### Search over pressure for a set maximum zone-centre phonon frequency without LO shift of CaF2 (fluorite)

The question is which pressure brings the maximum zone-centre phonon frequency without LO shift of CaF2 (fluorite) to 352.56 cm⁻¹, within 4.00 cm⁻¹. Calculations with PBE in VASP 6.6.1 answer it. The set of possible settings is limited to 0, 4, 8 and 16 GPa.

The first run, at 0 GPa, gives 307.39 cm⁻¹.

The first setting lay at the edge of the range. The resulting value was too low. The search could only continue in one direction. It continued with 8 GPa. The value there is 349.76 cm⁻¹.

The value falls inside the tolerance. The search took two runs in all.